**Finding the strain along [110] under uniaxial stress that gives AlRu (CsCl type) the wanted transverse strain**

We want the strain along [110] under uniaxial stress that brings the transverse strain of AlRu (CsCl type) to -0.344 %, allowing 0.060 % either way. Calculations with PET-MAD-S 1.6 in UPET settle this. The workflow supports runs at -2.4, -1.2, +1.2 and +2.4 % and at no other settings.

To begin with, we calculate at -2.4 % and get 0.680 %. With the value too high at this point, the physics helps: a crystal that is stretched in one direction usually shrinks across it. Following that, the next setting is -1.2 %, which gave 0.317 %. Following a straight line through the last two runs, the target falls at about +1.0 %. So the next run is at +1.2 %, the nearest available setting, giving -0.309 %. This is close enough to the target of -0.344 %, and the search ends after three runs.